We want the biaxial strain in the (111) plane at which Si (diamond) has an in-plane stress of -5.00 GPa, within 0.50 GPa. The calculations for this are done with PET-OMat-S in UPET. One practical point before we go on: calculations can be done only at -2.4, -1.2, +1.2 and +2.4 %.

Our first run is at -1.2 %. It gives -2.58 GPa. Our result is too high, so we need to move the setting. We know that more stretching needs more tensile stress. That points us to -2.4 %, which gives -5.30 GPa. Good, that lies within the tolerance of the target value. The search ends here.